**Selecting one of the crystals of space group Cm that contain phosphorus by its formation energy**

To find a formation energy of -0.90 eV/atom, within 0.03 eV/atom, among 11 crystals of space group Cm that contain phosphorus, I ran PBE calculations in GPAW 26.7.0 for one candidate after another. The volume per atom of each candidate is known from earlier calculations and is listed below.

```
candidate    volume per atom (Å³)
Ta3NbAs6P2                  17.82
TaNb2AsP2                   16.51
Al4InAs2P3                  22.87
Al3In3Sb4P2                 29.47
Ga3AsP2                     22.15
Al2AsP                      22.21
Ta2Nb4AsP5                  16.23
Al3AsP2                     21.77
In4As3P                     28.59
In3AsP2                     27.28
K4P3I3                      47.83
```

Earlier results for crystals of space group Cm that contain phosphorus show that those with a larger volume per atom mostly also have a higher formation energy, and this is used to guide the choice of candidates. The calculation for In3AsP2, the first candidate, gives -0.25 eV/atom. The value is too high. Moving to a smaller volume per atom, the next candidate was Ta2Nb4AsP5, with 16.23 Å³, and it gave -0.96 eV/atom. A linear estimate from the last two points places the target near a volume per atom of 17.16 Å³. The closest remaining candidate is TaNb2AsP2, at 16.51 Å³, which yielded -0.89 eV/atom. This crystal is accordingly the one that was being looked for, and no further candidates need to be examined.